### Films with (11-20) faces screened for a target ionisation energy

Which of 9 films with (11-20) faces has an ionisation energy of 6.815 eV, to within 0.090 eV? Candidates are calculated one after another with TPSS in VASP 6.6.1. The structural parameters on which these values rest were obtained in an earlier relaxation with PBEsol. For each candidate, the band gap is available from earlier work and appears in the table below.

```
candidate            crystal structure                     film  band gap (eV)
Ga3AlAs4(11-20)                   P3m1                   10.0 Å            1.3
Pb2SeS(11-20)                     P3m1                   10.4 Å            0.5
CsKPtC2(11-20)                       –  10 Å, Cs at the surface            0.9
AlGa2SbP2(11-20)                     –   8 Å, Sb at the surface            0.9
ScInN2(11-20)                     P3m1                    7.1 Å            1.4
AlGaO3(11-20)                      R3m                    9.2 Å            2.4
Al2Ga4SbAsP4(11-20)                  –   8 Å, As at the surface            1.0
BN(11-20)                     wurtzite                   12.7 Å            4.2
AlGaIn3As5(11-20)                  R3m                    4.2 Å            1.7
```

Among films with (11-20) faces, earlier results indicate that a larger band gap mostly goes with a higher ionisation energy. The choice of candidates follows this trend. The search begins with ScInN2(11-20), for which the calculated ionisation energy is 4.495 eV. With the value too low, AlGaO3(11-20) is chosen next for its larger band gap of 2.4 eV. The calculation returns 6.771 eV. This is close enough to the target of 6.815 eV, and the search concludes with this crystal after two runs.